Target: a change in volume per atom of 1.67 % within 0.07 %, among 9 hafnium-doped crystals. Each candidate is calculated in turn with PBEsol in GPAW.

Below are the distances to the site's neighbours of all candidates, as calculated earlier.

| candidate | crystal structure | defect | mean distance to neighbours (Å) |
|---|---|---|---|
| TiNbCo4 | F-43m | Hf-doped, cell of 24 atoms | 2.806 |
| TiSi2O6 | C222 | Hf-doped, cell of 36 atoms | 1.937 |
| CdAs2 | I4_122 | Hf-doped, cell of 24 atoms | 2.632 |
| ZrTiC2 | R-3m | Hf-doped, cell of 28 atoms | 2.258 |
| Ti | hcp | Hf-doped, +1.6% biaxial strain in the (0001) plane, cell of 36 atoms | 2.932 |
| WC | WC type | Hf-doped, cell of 36 atoms | 2.265 |
| YNbB4 | Pmmm | Hf-doped, cell of 24 atoms | 2.532 |
| Al5CuWMo | P4/mmm | Hf-doped, cell of 32 atoms | 2.754 |
| ScZrGa2Ge2 | Amm2 | Hf-doped, cell of 36 atoms | 2.946 |

Previous results for hafnium-doped crystals mostly pair a larger distance to the site's neighbours with a smaller change in volume per atom, and candidates are chosen accordingly.

Starting with Hf-doped Ti: change in volume per atom 0.51 %. Since the target is undershot, the next candidate is Hf-doped CdAs2, whose distance to the site's neighbours is smaller at 2.632 Å, and it returns -1.23 %. For Hf-doped CdAs2 the value went the wrong way, so distance to the site's neighbours is not the only factor. Continuing. Since the target is undershot, the next candidate is Hf-doped TiSi2O6, whose distance to the site's neighbours is smaller at 1.937 Å, and it returns 1.80 %. Above the target, so a larger distance to the site's neighbours is tried next. Hf-doped ZrTiC2, at 2.258 Å, gives 1.62 %. Match found after four runs: this crystal meets 1.67 % within tolerance.